# Screening crystals that contain bismuth for a set value of minimum direct gap

Goal: find which of 14 crystals that contain bismuth has a minimum direct gap of 2.7 eV, within 0.1 eV. Candidates are calculated one at a time with PBEsol+D3(BJ) in GPAW 26.7.0. All calculations use structures relaxed with r2SCAN+D3(BJ).

The candidates and their known mean atomic masses are listed below.

| candidate | structure | mean atomic mass (u) |
|---|---|---|
| LiBiSCl2 | Cmcm | 64 |
| Bi5AsTe5Se4 | P3m1 | 138 |
| Bi3SbTe5S | Cm | 142 |
| Bi2Se3 | R-3m | 131 |
| Bi2Te2O | P4/nmm | 138 |
| BiSbSe3 | Cm | 114 |
| Bi3SbTe4S2 | Cm | 132 |
| AgBiSCl2 | Cmcm | 84 |
| Bi2Se2O | P4/nmm | 118 |
| GeSnBi4Se8 | Cm | 119 |
| BiSbTe3 | Cm | 143 |
| Bi2Te3 | R-3m | 160 |
| Cd3Bi2S2Cl8 | C2/m | 74 |
| Hg3Bi2S2Cl8 | C2/m | 91 |

Among crystals that contain bismuth, a higher mean atomic mass has mostly gone with a smaller minimum direct gap in earlier results, and the choice follows this.

Starting with BiSbTe3, we obtain a minimum direct gap of 0.3 eV. The value falls short, so we choose a lower mean atomic mass. Cd3Bi2S2Cl8, with 74 u, gives 2.7 eV. The target of 2.7 eV is met, and the search ends with this crystal.